Search among crystals that contain hafnium for a given formation energy

This search goes through 10 crystals that contain hafnium, one at a time, until one shows a formation energy of −0.978 eV/atom within 0.100 eV/atom. Method: PBEsol in Quantum ESPRESSO. The table gives the mean atomic mass of each candidate, known in advance.

| candidate | structure | mean atomic mass (u) |
|---|---|---|
| Zr2HfSi3O12 | P2 | 35.4 |
| Sr2HfTiO6 | Fm-3m | 49.8 |
| Hf3Sb2S3 | P-62m | 109.4 |
| Hf3Nb2 | P3m1 | 144.3 |
| Hf5P4C | R-3m | 102.8 |
| Zr2HfO6 | C2 | 50.8 |
| Hf4Zn3SnO12 | Im-3 | 61.0 |
| Sr2HfTiO6 | P4mm | 49.8 |
| HfGeO4 | Cmmm | 52.5 |
| Hf4AlGa3 | Pmmm | 118.8 |

The choice follows earlier results for crystals that contain hafnium: those with a higher mean atomic mass mostly have a higher formation energy as well.

Hf5P4C is calculated first and gives −1.212 eV/atom.

To raise the result, the next crystal has a higher mean atomic mass: Hf3Sb2S3, at 109.4 u. Its calculation gives −1.012 eV/atom.

That matches the target of −0.978 eV/atom within the tolerance. Search done after two runs.